Search for the pressure that gives Ge6Te3Se2S (C2/m) a target lattice parameter a

At which pressure does the lattice parameter a of Ge6Te3Se2S (C2/m) come to 6.8924 Å, within 0.0100 Å? Calculations with PBE, run in GPAW, are used to answer this. No settings other than 0, 1.5, 3 and 6 GPa are available for runs.

The first run is made at 0 GPa. Result: 7.0987 Å.
So far the result is too high. It is known that pressure usually shortens the lattice parameters. The next setting was therefore 3 GPa, which gave 6.9861 Å.
A straight line through the two latest results meets the target at about 5.5 GPa. The setting 6 GPa is taken as nearest and gives 6.8945 Å.
With 6.8945 Å at 6 GPa, the target of 6.8924 Å is reached. Total: three runs.